### Screening of crystals that contain indium for volume per atom

The search seeks, among 8 crystals that contain indium, one with a volume per atom of 33.2 Å³ to within 0.8 Å³, calculating each candidate in turn with PBEsol+D3(BJ) in SIESTA 5.4.2.

The mean atomic mass of each candidate is already known:

```
candidate,mean atomic mass (u)
GaIn4Sb3As2 (Cm),104
Al5InN6 (P31m),28
Ga3InO6 (R3),42
In2SeS (R3m),85
InAlN2 (P3m1),42
InTe (R3m),121
GaInAsP (Pmm2),73
ZnIn2S4 (spinel),60
```

Earlier results for crystals that contain indium show that those with a higher mean atomic mass mostly have a larger volume per atom, which guides the choice of candidates. GaInAsP is taken first and gives 23.8 Å³. To raise the result, InTe, with a higher mean atomic mass of 121 u, is calculated next: 33.4 Å³. This crystal is therefore the one sought, and the search ends.